This section determines the strain along [111] under uniaxial stress that brings the mean nearest-neighbour distance of MnSi (P2_13) to 2.263 Å within 0.001 Å. The calculations use PBEsol in VASP. Our calculations admit no settings other than -0.8, 0, +0.8 and +1.6 %.

We begin at 0 % and obtain 2.260 Å. So far the value is too low. Given that stretching a crystal usually moves its atoms apart, the search turns to +1.6 %, where the calculation yields 2.266 Å. A straight line through the last two runs reaches the target at about +0.80 %. The nearest available setting is +0.8 %, and it gives 2.263 Å. With this value inside the tolerance, the search stops. It takes three runs in all.

All runs from the preceding discussion appear in the table below in the order of their execution.

```
strain (%)  mean nearest-neighbour distance (Å)
0                                         2.260
1.6                                       2.266
0.8                                       2.263
```